# A wanted density among crystals of space group R3m

The aim is to find, among 12 crystals of space group R3m, one with a density of 6.159 g/cm³, to within 0.100 g/cm³. Candidates are calculated one after another with PET-OMat-S, using UPET. The table below gives the known mean atomic mass of each candidate.

```
candidate   mean atomic mass (u)
Al4Ga3As7                   60.1
Al2GaIn2P5                  50.8
In2B3Sb5                    87.1
Al4CdAs4Te                  64.8
VGaC2                       36.2
SiC4                        15.2
Al2AsP                      40.0
MgHgAsBr                    94.9
AlCoCu2                     53.3
Ge2SnPb                    117.8
ZnCd3Se3S                   83.9
CuPdSiGe3                   69.3
```

Earlier results for crystals of space group R3m show that those with a higher mean atomic mass mostly have a higher density. This guides the choice of the next candidate.

1. We start with Al4Ga3As7. Its density comes out as 4.219 g/cm³.
2. That is below the target, so the next candidate has a higher mean atomic mass: MgHgAsBr, at 94.9 u. It gives 4.965 g/cm³.
3. The result is too low. We move to a crystal with a higher mean atomic mass, Ge2SnPb (117.8 u), which gives 6.156 g/cm³.

The calculation for Ge2SnPb gives 6.156 g/cm³, which meets the target. This took three runs.